We want to find the share of Ge replaced by Si at which Zr3Ge3N8 (C2) has a lattice parameter c of 6.70 Å, allowing 0.01 Å either way. Each run is a calculation with PET-OMat-S+D3(BJ) in UPET 0.3.1. Runs are available at 0, 33.3, 66.7 and 100 % and at no other settings.

Our starting point is 100 %, which gives 6.68 Å. The value from the first run, made at the end of the range, is too low. The remaining settings all lie on one side, so 33.3 % comes next. It yields 6.75 Å. The straight line through our last two points crosses the target near 81 %. Running at 66.7 %, the closest setting, gives 6.70 Å. That result is close enough to 6.70 Å, and we can stop.